The aim is to find which of 10 crystals that contain niobium has a volume per atom of 20.3 Å³, within 0.4 Å³. The volume per atom is calculated for one candidate at a time with PBE in the unnamed code. Each candidate is listed below with its known mean atomic mass.

| candidate | structure | mean atomic mass (u) |
|---|---|---|
| NbTe | rock salt | 110 |
| LaNb2N3 | P4/mmm | 61 |
| Nb2Ga3C3 | Pm-3m | 54 |
| Ta2NbO2 | P6/mmm | 97 |
| NbI | P6_3/mmc | 110 |
| NbSnH2 | P4/mmm | 53 |
| Nb2PtSe5 | P3m1 | 97 |
| Nb2B3C | P6/mmm | 38 |
| Nb3P | I4/mmm | 77 |
| Nb2PdSe4 | Pmma | 87 |

Among crystals that contain niobium, a higher mean atomic mass has mostly gone together with a larger volume per atom in earlier results, and the choice was made accordingly.

The first calculation is for Nb2Ga3C3 and gives 14.4 Å³. Too low a value calls for a higher mean atomic mass. The next candidate, Nb2PdSe4 with 87 u, gives 20.2 Å³. This crystal is therefore the one that was looked for.